Search for a target density among crystals that contain antimony

A crystal with a density of 5.0 g/cm³ within 0.1 g/cm³ is sought among 8 crystals that contain antimony. The calculations, performed one candidate at a time, employ HSE06 in VASP 6.6.1. The mean atomic mass of each candidate, already known, is listed below.

```
candidate   structure  mean atomic mass (u)
Zn2Ge2Sb3P         C2                  84.0
Ga4InSb4P         I-4                  91.2
ZnAgSbO4          I-4                  51.3
ZnSiSb2         I-42d                  84.2
Ga6SbAs4P        P3m1                  72.6
Ga2SbAs          P3m1                  84.0
Ca2MgSbN       P4/mmm                  48.0
NaLi2Sb       Heusler                  39.7
```

As earlier results for crystals that contain antimony show, candidates whose mean atomic mass is higher usually have a density that is higher as well. The search is steered by this trend.

The first candidate is Zn2Ge2Sb3P, with a calculated density of 5.3 g/cm³. With the result too high, Ga6SbAs4P is selected for its lower mean atomic mass (72.6 u). Its calculated value is 5.2 g/cm³. The linear estimate based on the preceding two results gives a mean atomic mass of roughly 49.8 u. We therefore calculate ZnAgSbO4 (51.3 u), the closest remaining candidate, and obtain 5.0 g/cm³. Its result meets the target of 5.0 g/cm³, so this is the crystal that was looked for.